The task is to determine at which strain along [0001] under uniaxial stress the minimum direct gap of CdS (wurtzite) comes to 0.99 eV within 0.01 eV. Each run is an optB88-vdW calculation in VASP 6.6.1. We are restricted to the settings 0, +1, +2 and +3 %, and no other runs can be performed.

Our first run is made at +2 %, and it gives 0.92 eV. The result falls short of the target. To learn which way to go, we add a run at +1 %, which yields 0.96 eV.

A straight line through the last two runs reaches the target at about +0.2 %. The nearest available setting is 0 %, and it gives 0.99 eV. That is close enough to 0.99 eV to meet the tolerance, and the search is therefore finished.